**Finding the strain along [010] under uniaxial stress that gives AlGa3O6 (Cm) a wanted minimum direct gap**

Using GLLB-SC in GPAW, the minimum direct gap of AlGa3O6 (Cm) is calculated at several values of the strain along [010] under uniaxial stress until it comes to 5.05 eV, within 0.01 eV. Structural relaxation was done first, with PBE, and the calculations here were run on the resulting structures. The calculations are limited to -3.6, -2.4, -1.2 and 0 %, and no other settings are possible.

Starting at 0 %, the value comes out as 4.91 eV.

Next run: -2.4 %, which gives 5.05 eV. It was chosen because the first run used a setting at one end of the range and gave too low a value, so all remaining candidates lie on one side.

This is within the tolerance, so the search stops here.